## Setting the longitudinal speed of sound of BN (zinc blende) through the choice of pressure

At which pressure does the longitudinal speed of sound of BN (zinc blende) reach 15.637 km/s, within 0.060 km/s? PET-OMAD-S calculations in UPET answer this. No setting other than 0, 5, 10 and 20 GPa can be run.

At 5 GPa, the first result is 15.358 km/s. Since one run cannot tell which way raises the value, the next run is at 20 GPa, giving 15.804 km/s. From a straight line through the last two points, the target lies at about 14.4 GPa. At 10 GPa, the nearest available setting, the run gives 15.509 km/s. Neither 10 GPa nor 20 GPa, two neighbouring settings, gives a result within the tolerance, although 15.637 km/s lies between their results. 10 GPa comes closest with 15.509 km/s. The interpolated setting is about 14.3 GPa.